Target: a mean nearest-neighbour distance of 2.1962 Å for RbAuO2 (Cmcm), with a tolerance of 0.0008 Å. We vary the biaxial strain in the (001) plane and calculate each case with PET-OMAD-S in UPET. The settings we can actually compute are 0, +0.8, +1.6 and +2.4 %, and no others.

The first run, at +2.4 %, gives 2.2123 Å. The value so far is too high. Since stretching a crystal usually moves its atoms apart, the next setting to try is +1.6 %, and it gives 2.2065 Å. From the last two runs, a straight line gives about +0.18 %. Closest available is 0 %, which gives 2.1957 Å. The result matches 2.1962 Å within the tolerance, which ends the search after three runs.